We set out to find which strain along [1-100] under uniaxial stress gives MoN (WC type) a Fermi velocity of 6.335 ×10⁵ m/s, within 0.010 ×10⁵ m/s, by calculating with AM05 in Elk. Before any of these values were calculated, the structures were relaxed using PBEsol. Only certain settings are open to the calculations here, namely -2, -1, 0, +1 and +2 %.

The opening run is made at 0 % and returns 6.394 ×10⁵ m/s. Too high, then. Since one result says nothing about the direction of change, a further run follows at +1 %, producing 6.333 ×10⁵ m/s. That lies within the tolerance, and no further runs are needed. An interpolation between the runs places the exact value of 6.335 ×10⁵ m/s at about +0.97 %.